At which biaxial strain in the (10-10) plane does the volume per atom of HfTi2Pb3O9 (P-3m1) come to 12.92 Å³, within 0.02 Å³? This was determined from PBE calculations in CP2K. Runs can only be performed at the following settings: -3, -2, -1 and 0 %.

The initial run was done at 0 % and yields 13.08 Å³. The value so far is too high. Since stretching a crystal usually gives it more volume, the next run uses -2 %, which gives 12.76 Å³.

A straight line through the last two runs reaches the target at about -1.0 %. The nearest available setting is -1 %, which gives 12.92 Å³. With this, the tolerance is satisfied and the search was stopped.

The table below lists every run mentioned above, in the sequence in which the runs were made.

| strain (%) | volume per atom (Å³) |
|---|---|
| 0 | 13.08 |
| -2 | 12.76 |
| -1 | 12.92 |